# The maximum zone-centre phonon frequency without LO shift of Si7Ge (Cmm2) as a function of pressure

The aim of this series is to determine at which pressure the maximum zone-centre phonon frequency without LO shift of Si7Ge (Cmm2) reaches 511.30 cm⁻¹, within 3.00 cm⁻¹. Calculations with PET-OMAD-S in UPET are used to answer this. Runs are possible at 0, 1.5, 3 and 4.5 GPa and at no other settings.

The initial run was made at 3 GPa and produced 529.68 cm⁻¹.
To determine the direction of change, given that the value is too high, a second run was made at 0 GPa. It produced 504.71 cm⁻¹.
The target is bracketed by the runs at 0 GPa and 3 GPa. An intermediate setting, 1.5 GPa, gives 517.51 cm⁻¹.
Between the neighbouring settings 0 GPa and 1.5 GPa the result passes the target of 511.30 cm⁻¹, yet neither setting lies within the tolerance. The nearest result is that of 1.5 GPa, namely 517.51 cm⁻¹. Interpolating linearly, the target would be reached at roughly 0.8 GPa.

The table below gives the complete record of runs, arranged in the order in which they were made.

\begin{tabular}{lr}
\hline
pressure (GPa) & max. phonon at Γ, no LO shift (cm⁻¹) \\
\hline
3 & 529.68 \\
0 & 504.71 \\
1.5 & 517.51 \\
\hline
\end{tabular}